Which of the crystals of space group Amm2 has the wanted mean nearest-neighbour distance

Using PET-OMat-S in UPET 0.3.1, we calculate the mean nearest-neighbour distance of 11 crystals of space group Amm2 one at a time until one reaches 2.580 Å, within 0.030 Å. The following list gives the known mean atomic mass for all candidates.

| candidate | mean atomic mass (u) |
|---|---|
| Co9Rh | 63.3 |
| Fe3NiPdPt | 88.0 |
| Zn3GaNi3As | 64.6 |
| InAgSe2 | 95.2 |
| TiAl3CuPt | 64.6 |
| AgAu2Pd2Pt | 151.6 |
| GePN3 | 29.1 |
| Co4Ru2WMo | 89.7 |
| Si4Ge3C | 42.8 |
| Zn2CdSnO4 | 53.2 |
| RuWO5 | 52.1 |

Since earlier results for crystals of space group Amm2 show that a higher mean atomic mass mostly comes with a larger mean nearest-neighbour distance, we choose the next candidate with this in mind. Beginning with Zn3GaNi3As, we find a mean nearest-neighbour distance of 2.547 Å. The result is too low, so we pick Co4Ru2WMo, which has a higher mean atomic mass of 89.7 u. Its calculation gives 2.556 Å. This crystal satisfies the target of 2.580 Å, which ends the search.